Task: pick out, from 12 crystals that contain tantalum, one with a density of states near the Fermi level of 0.964 states/eV per atom (within 0.030 states/eV per atom). The density of states near the Fermi level comes from PBE runs in CP2K, one crystal per run.

Earlier calculations give the volume per atom of each candidate. They are listed below.

| candidate | structure | volume per atom (Å³) |
|---|---|---|
| HfTaC | P3m1 | 14.979 |
| TaVC | P3m1 | 12.451 |
| Ta3Ag | Cu3Au type | 17.947 |
| TaNbCN | P4/mmm | 10.914 |
| TaVSi4 | Amm2 | 14.205 |
| Ta2C | R-3m | 13.940 |
| Ta3Nb3Al4 | Amm2 | 17.146 |
| TaNbW | P3m1 | 17.978 |
| TaAlCoRh | P4mm | 13.774 |
| TaAlCu2 | P4mm | 14.296 |
| Ta3Rh | Cu3Au type | 17.254 |
| TaNbP2 | Pmma | 16.207 |

We use a rule from earlier results for crystals that contain tantalum. A larger volume per atom usually comes with a higher density of states near the Fermi level. This guides the choice.

We begin with TaNbP2. It gives 0.594 states/eV per atom.

The value falls short. We choose TaNbW next, since its volume per atom, 17.978 Å³, is larger. It gives 0.976 states/eV per atom.

The search ends here. This crystal is the one.